We look for the strain along [001] under uniaxial stress at which ZrHfO4 (Pc) has a minimum direct gap of 7.371 eV, within 0.005 eV. The runs use GLLB-SC in GPAW. Geometries were taken from an earlier relaxation with PBEsol. The available settings are -2.4, -1.6, -0.8 and 0 %. No other settings can be run.

We start at 0 %. The result is 7.382 eV.

After a first run at the end of the range that came out too high, only one direction is left. -1.6 % gives 7.332 eV.

The target lies between the results at -1.6 % and 0 %. So we try -0.8 %, between them. It gives 7.370 eV.

That is close enough to 7.371 eV. The search stops after three runs.